Search over biaxial strain in the (0001) plane for a chosen in-plane stress in Co6Pd (P-3m1)

The in-plane stress of Co6Pd (P-3m1) is to be brought to -3.62 GPa, within 0.70 GPa, by adjusting the biaxial strain in the (0001) plane. Each setting is calculated with PBEsol using VASP. Calculations are available only at the following settings: -1.5, -0.75, +0.75 and +1.5 %.

At +0.75 %, the first run yields 3.43 GPa.
The next run uses -0.75 % and gives -3.82 GPa. This choice follows from the value so far being too high, since more stretching needs more tensile stress.
That is close enough to -3.62 GPa, and no further runs are made. In total two runs were needed.
An interpolation between the runs places exactly -3.62 GPa at about -0.709 %.